Finding the pressure that gives WP2 (C2/m) a chosen mean nearest-neighbour distance

Runs with PBE in CP2K are used to find the pressure that brings the mean nearest-neighbour distance of WP2 (C2/m) to 2.376 Å, within 0.001 Å. Calculations are available only at 0, 1.5, 3, 4.5 and 6 GPa.

At 0 GPa, the first run gives 2.396 Å. 1.5 GPa comes next and gives 2.390 Å. It was chosen because the value so far is too high and pressure usually brings the atoms closer together.

Through the last two results, a straight line meets the target at about 5.0 GPa, so the next run is at 4.5 GPa. It gives 2.379 Å. A straight line through the last two runs reaches the target at about 5.3 GPa. The nearest available setting, 6 GPa, gives 2.374 Å. The search ends without a match. Settings 4.5 GPa and 6 GPa are neighbours whose results enclose 2.376 Å, yet both miss the tolerance. The best available is 6 GPa (2.374 Å), and interpolating between the two gives about 5.4 GPa.